Here the question is which of 9 crystals that contain fluorine gives a minimum direct gap of 7.0 eV. A deviation of 0.2 eV is allowed. The minimum direct gap is calculated candidate by candidate, using PW91 in GPAW 26.7.0.

The table below shows the known mean atomic mass of each candidate.

| candidate | mean atomic mass (u) |
|---|---|
| SrCaF4 (R-3m) | 33.95 |
| SrZnF4 (P4/mmm) | 38.17 |
| Na2YTe2F (Cmmm) | 68.18 |
| ZrZnF6 (Fm-3m) | 33.82 |
| MgF2 (rutile) | 20.77 |
| CsCdF3 (cubic perovskite) | 60.46 |
| Rb4PdPtF12 (R-3m) | 48.41 |
| HgF2 (fluorite) | 79.53 |
| SrPbF4 (P4/mmm) | 61.80 |

The choice is guided by earlier results. In crystals that contain fluorine, the mean atomic mass and the minimum direct gap mostly move in opposite directions. A higher mean atomic mass points to a smaller minimum direct gap.

Rb4PdPtF12 is calculated first. The result is 1.6 eV. This lies below the target. A lower mean atomic mass should help. MgF2 is taken next, with a mean atomic mass of 20.77 u. The result is 7.0 eV. That is close enough to 7.0 eV. So this crystal is the answer. It took two runs.